We look for the share of In replaced by Ga at which the volume per atom of AlIn3O6 (R3) reaches 10.1 Å³ within 0.1 Å³, and answer this with LDA calculations in Quantum ESPRESSO 7.5. Only the settings 0, 33.3, 66.7 and 100 % are open to calculation.

Our first run uses 66.7 % and returns 9.8 Å³. To find the direction from a value that is too low, we add a run at 100 %, which yields 9.2 Å³. The direction is wrong. At 33.3 %, on the opposite side, the result is 10.5 Å³. The target of 10.1 Å³ lies between the results for 33.3 % and 66.7 %, two neighbouring settings, but neither result falls within the tolerance. The closer of the two is 66.7 %, with 9.8 Å³. A straight line between both results reaches the target at about 52 %.